Among 15 crystals that contain potassium, one with a volume per atom of 38.449 Å³ is wanted. Results within 0.900 Å³ count as a match. The volume per atom comes from SCAN calculations in GPAW, done for one candidate after another.

The mean atomic mass does not need to be calculated. The table lists it for every candidate.

| candidate | structure | mean atomic mass (u) |
|---|---|---|
| KPbCl3 | cubic perovskite | 70.5 |
| KNa2Bi | Heusler | 73.5 |
| KPbBr3 | cubic perovskite | 97.2 |
| CsKNiF6 | F-43m | 38.3 |
| KPO3 | R3m | 23.6 |
| KTiCuN2 | P-4m2 | 35.7 |
| K3SeF | Pm-3m | 43.1 |
| KNbO3 | R3m | 36.0 |
| KNa2P | Heusler | 29.0 |
| KLi3 | Fm-3m | 15.0 |
| KF | rock salt | 29.0 |
| KNa2As | Heusler | 40.0 |
| KZnAs | P-6m2 | 59.8 |
| KZnP | P-6m2 | 45.2 |
| KSr2AsI2 | P-6m2 | 90.5 |

Among crystals that contain potassium, a higher mean atomic mass mostly goes with a larger volume per atom. This is known from earlier results. It helps us choose the next candidate.

The first candidate is KZnAs. Its volume per atom comes out as 26.046 Å³. This result is too low. So the next candidate should have a higher mean atomic mass. I chose KPbBr3, with a mean atomic mass of 97.2 u. It gives 40.940 Å³. I drew a straight line through the last two results. It meets the target at a mean atomic mass of roughly 90.9 u. KSr2AsI2 is nearest to this, with 90.5 u, and gives 38.149 Å³. This crystal meets the target. No further candidates need to be checked.